# The band gap of crystals that contain zinc and the choice of a suitable crystal

Among 13 crystals that contain zinc, one is sought whose band gap equals 2.5 eV within 0.2 eV. The candidates are calculated one after the other with r2SCAN in VASP 6.6.1.

Earlier calculations provide the formation energy for every candidate, as shown below.

| candidate | structure | formation energy (eV/atom) |
|---|---|---|
| Mg3ZnO4 | P4/mmm | -2.671 |
| MgZnO2 | P4mm | -2.300 |
| SrZnF4 | Cmc2_1 | -3.414 |
| Zn4CdTe4Se | R-3m | -0.293 |
| HfZnBi | P4/mmm | 0.056 |
| ZnCd2HgS4 | Pc | -0.679 |
| Zn2Cd2TeS3 | Pmmm | -0.472 |
| ZnAg2SnH8 | P3m1 | 0.480 |
| MgZn3O4 | I-42m | -1.970 |
| ZnAl4CdO8 | F-43m | -2.825 |
| Zn2AlPd | F-43m | -0.349 |
| Zn4TeSe2S | P-42m | -0.776 |
| Zn2Ge2N3Cl3 | R3 | -0.381 |

Among crystals that contain zinc, the band gap has in earlier results mostly fallen as the formation energy rises, and the search is guided accordingly. For ZnAg2SnH8, the first candidate, the calculation gives 0.0 eV. The result lies below the target. The next choice is therefore Zn4TeSe2S, whose formation energy of -0.776 eV/atom is lower. Its result is 1.6 eV. As the value falls short of the target, the next candidate should have a lower formation energy. This is MgZnO2, at -2.300 eV/atom, which gives 2.6 eV. This crystal therefore satisfies the condition, and the search ends after three runs.